## Search for a target density of states near the Fermi level among crystals that contain lanthanum

This section identifies which of 10 crystals that contain lanthanum has a density of states near the Fermi level of 0.59 states/eV per atom, within 0.03 states/eV per atom. The density of states near the Fermi level is calculated for one candidate at a time with r2SCAN in VASP 6.6.1. From earlier calculations, the candidates have the following values of volume per atom.

```
candidate	structure	volume per atom (Å³)
LaTiRuSnO6	F-43m	12.2
LaInCu2Te2O2	P4mm	19.7
SrLaCuO4	I4mm	13.1
LaZn	CsCl type	26.5
LaIrP	I4_1md	20.7
LaOs2Si2	I4/mmm	18.0
LaPtSn	half-Heusler	27.0
LaTe	CsCl type	30.7
LaAg2	P6/mmm	24.7
LaHg3	Cu3Au type	26.8
```

In earlier work on crystals that contain lanthanum, crystals with a larger volume per atom were mostly found to have a higher density of states near the Fermi level. The search uses this tendency to select candidates. Calculated first, LaAg2 has a density of states near the Fermi level of 0.77 states/eV per atom. A result above the target calls for a crystal with a smaller volume per atom. The next candidate, LaInCu2Te2O2 (19.7 Å³), gives 0.24 states/eV per atom. Since the result is too low, LaIrP is chosen next for its larger volume per atom (20.7 Å³). Its calculation yields 0.58 states/eV per atom. This crystal is therefore the one sought, and the search ends.